Pressure as a handle on the band gap of ZrO2 (fluorite)

Which pressure gives ZrO2 (fluorite) a band gap of 3.446 eV, within 0.007 eV? Calculations with LDA in Elk will tell us. These calculations start from structures relaxed earlier with another method, namely PBEsol. Our options for the calculation are 0, 4, 8, 12 and 16 GPa. Any answer has to be one of these.

The first run, at 12 GPa, gives 3.411 eV. Lower than we want. A single run can't show the direction, so we take 16 GPa next and get 3.443 eV. Here the result is inside the tolerance, and the search is done after two runs.